Screening crystals that contain beryllium for a target band gap

The band gap of 10 crystals that contain beryllium is to be calculated with r2SCAN+rVV10 in the unnamed plane-wave code, one candidate at a time, until one meets 0.804 eV within 0.060 eV. The table below gives the mean nearest-neighbour distance of each candidate, taken from earlier calculations.

<table>
<tr><th>candidate</th><th>structure</th><th>mean nearest-neighbour distance (Å)</th></tr>
<tr><td>Be3CoO4</td><td>I-42m</td><td>1.69</td></tr>
<tr><td>ZnBe3TeSe2S</td><td>Cm</td><td>2.24</td></tr>
<tr><td>La2BeSb2Se</td><td>P-6m2</td><td>2.72</td></tr>
<tr><td>MgBe3C8</td><td>Immm</td><td>1.46</td></tr>
<tr><td>ZnBe3Te2SeS</td><td>Cm</td><td>2.27</td></tr>
<tr><td>Be3HgO4</td><td>I-42m</td><td>1.75</td></tr>
<tr><td>La2BeSb2Te</td><td>P-6m2</td><td>2.75</td></tr>
<tr><td>Be3CdO4</td><td>I-42m</td><td>1.73</td></tr>
<tr><td>La2BeSb2S</td><td>P-6m2</td><td>2.70</td></tr>
<tr><td>BeC2</td><td>rutile</td><td>1.41</td></tr>
</table>

Previous results for crystals that contain beryllium suggest that their band gap mostly falls as the mean nearest-neighbour distance rises, being smaller where the mean nearest-neighbour distance is larger. This relation guided which candidates were tried. We begin with Be3CdO4, which gives 3.638 eV. The value exceeds the target, so the next candidate has a larger mean nearest-neighbour distance. This is La2BeSb2Te, with 2.75 Å, and it gives 0.840 eV. With 0.840 eV, La2BeSb2Te meets the target of 0.804 eV, and the search ends after two runs.